**Tuning the uniaxial stress of Si3SnO8 (P2/m) by strain along [001] under uniaxial stress**

We run VASP with r2SCAN at several values of the strain along [001] under uniaxial stress until the uniaxial stress of Si3SnO8 (P2/m) lies within 0.40 GPa of 1.98 GPa. The setup permits runs at -1.5, -0.75, +0.75 and +1.5 %. No intermediate or further settings enter the calculation.

We start at -1.5 % and obtain -4.26 GPa. The current value is too low. Since more stretching needs more tensile stress, the search moves to +0.75 %, which gives 2.12 GPa.

This lies within the tolerance, and the search ends after two runs. An interpolation between the runs gives 1.98 GPa at roughly +0.701 %.